The thickness of a film with (010) faces is sought at which MgHgS2 (Cm) has an electron affinity of 3.907 eV within 0.020 eV. Each run is an r2SCAN calculation in the unnamed plane-wave code. Calculations are available only at 4.1, 6.2, 8.2 and 10.3 Å.

The search begins at 4.1 Å, giving 3.826 eV. The first run used an extreme setting and gave a value that is too low, which leaves settings on one side only. The next is 6.2 Å, giving 3.920 eV. This meets the target within the tolerance, and no further runs are needed.